**Search among crystals of two elements for a target density of states near the Fermi level**

Which of 11 crystals of two elements has a density of states near the Fermi level of 0.382 states/eV per atom, within 0.020 states/eV per atom? The density of states near the Fermi level is calculated one candidate at a time with TPSS in VASP 6.6.1. Structures were taken from an earlier relaxation with LDA. For each candidate, the mean atomic mass is known in advance. The values are:

| candidate | structure | mean atomic mass (u) |
|---|---|---|
| MnFe3 | C2/m | 56 |
| TaW3 | Fm-3m | 183 |
| RhRu2 | C2/c | 102 |
| PtSn4 | Ccce | 134 |
| CoMo3 | Cmmm | 87 |
| AuSn4 | Ccce | 134 |
| VO2 | fluorite | 28 |
| Fe3Co | Cmmm | 57 |
| InSn4 | Ccce | 118 |
| IrRu2 | C2/c | 131 |
| PdSn4 | Ccce | 116 |

For crystals of two elements, a higher mean atomic mass mostly goes with a lower density of states near the Fermi level. The choice of candidate follows this.

IrRu2 is calculated first. The density of states near the Fermi level is 0.767 states/eV per atom. To bring the value down, a crystal with a higher mean atomic mass is chosen. This is TaW3 (183 u), which gives 0.377 states/eV per atom. This meets the target of 0.382 states/eV per atom. The search ends here.